We determine the biaxial strain in the (001) plane at which the volume per atom of Sc3InN4 (Pmm2) reaches 13.55 Å³ within 0.02 Å³, using MACE-MPA-0+D3(BJ) calculations in MACE. Calculations are available only at the following settings: 0, +1, +2 and +3 %.

The first setting, +2 %, yields 13.66 Å³. It is known that stretching a crystal usually gives it more volume. As the value so far is too high, the search moves to 0 %, which gives 13.43 Å³.

Taking the last two results as linear gives about +1.0 % for the target. The nearest available setting is +1 %, with 13.55 Å³. This agrees with the target within the tolerance. The search ends after three runs.

All runs described above are listed below in the order performed.

| strain (%) | volume per atom (Å³) |
|---|---|
| 2 | 13.66 |
| 0 | 13.43 |
| 1 | 13.55 |